## Screening crystals that contain molybdenum for a chosen value of shear modulus

Which of the 13 crystals that contain molybdenum has a shear modulus of 61.8 GPa, within 5.0 GPa? We calculate the shear modulus of one candidate after another with PET-MAD-S 1.6 in UPET 0.3.1.

From earlier calculations, the volume per atom of each candidate is already known, and the values are listed below.

| candidate | volume per atom (Å³) |
|---|---|
| Ru3Mo3P2 (Pm) | 14.3 |
| Al7Mo (Pm-3) | 15.7 |
| Ta2Mo2Si7Ge (P4mm) | 13.9 |
| ReMoO6 (Cmmm) | 14.6 |
| HfMoO5 (Cm) | 14.4 |
| Mo2SiGe3 (Amm2) | 14.6 |
| Ti2WMoC4 (C2/m) | 10.2 |
| TiMoN2 (Imm2) | 9.8 |
| W2MoS9 (Cmmm) | 27.3 |
| WMoO4 (P-42_1m) | 11.1 |
| Ti3Mo3C2N4 (P3m1) | 10.1 |
| NbMo (CsCl type) | 16.9 |
| ZrHfMo2C4 (C2/m) | 11.4 |

Within crystals that contain molybdenum, those with a larger volume per atom have in earlier results mostly shown a lower shear modulus, so the volume per atom serves as a guide when choosing among the candidates.

The search starts with Ti3Mo3C2N4, for which the result is 172.4 GPa.

Since the result is above the target, we turn to a crystal with a larger volume per atom, namely NbMo (16.9 Å³). It gives 60.9 GPa.

We have therefore found the crystal in question and can stop here.